**Selection from crystals that contain phosphorus by mean nearest-neighbour distance**

Among 13 crystals that contain phosphorus, one with a mean nearest-neighbour distance of 2.6183 Å, within 0.0300 Å, was to be found. Candidates were calculated one at a time with PET-OMat-S in UPET. Below, each candidate is given with its mean atomic mass, which was known in advance.

| candidate | structure | mean atomic mass (u) |
|---|---|---|
| LiLaPbP2 | Pmmm | 83.00 |
| Al2Ni3P | R-3m | 43.50 |
| Ga6SbP5 | P3m1 | 57.91 |
| InBPN | P3m1 | 42.65 |
| Al2GaP3 | Imm2 | 36.10 |
| In4As2PN | P1 | 81.76 |
| AlPO4 | Pnma | 20.33 |
| Ga7Sb4P3 | Imm2 | 76.29 |
| CrNiP | P-62m | 47.22 |
| Pd2Sb2PBr | P2_1 | 94.54 |
| Ga5InSb5P | Pmm2 | 91.93 |
| MgPbAsP | I2_12_12_1 | 84.35 |
| Al2PN | Cm | 24.74 |

Earlier results for crystals that contain phosphorus show that those with a higher mean atomic mass mostly have a larger mean nearest-neighbour distance, and this was used to guide the choice of candidates.

1. The first candidate taken was Al2GaP3, and its mean nearest-neighbour distance came out as 2.3835 Å.
2. Too low a result was obtained, and the next candidate, Ga6SbP5, was picked for its higher mean atomic mass of 57.91 u. Its result is 2.4074 Å.
3. Too low, so the search moved to a higher mean atomic mass, choosing Ga7Sb4P3 at 76.29 u. It gave 2.5366 Å.
4. A linear estimate from the last two results places the target at a mean atomic mass of about 87.91 u. The nearest remaining candidate is MgPbAsP, at 84.35 u, which gave 2.6080 Å.

This lies within the tolerance, and the search was stopped after four runs, with this crystal as the result.